Finding the biaxial strain in the (11-20) plane that gives Mg3ZnO4 (P3m1) a chosen band gap

Our question is at what biaxial strain in the (11-20) plane the band gap of Mg3ZnO4 (P3m1) reaches 4.522 eV, allowing a tolerance of 0.010 eV. To answer it, we run calculations with PBE0 in VASP 6.6.1. It is important to know that the atomic positions and cell shapes came from an earlier relaxation with PBEsol. Only -3, -1.5, 0, +1.5 and +3 % are available as settings for the runs, and any answer must be chosen from among them.

At 0 %, the starting point of the search, the result is 4.662 eV.

The value is above the target. Since one run does not show the direction, we try -3 % next and get 4.680 eV.

Moving that way took us further from the target, so we try +1.5 % on the other side instead and get 4.528 eV.

This is close enough to 4.522 eV to count as a match, so no further runs are needed. In total we made three runs.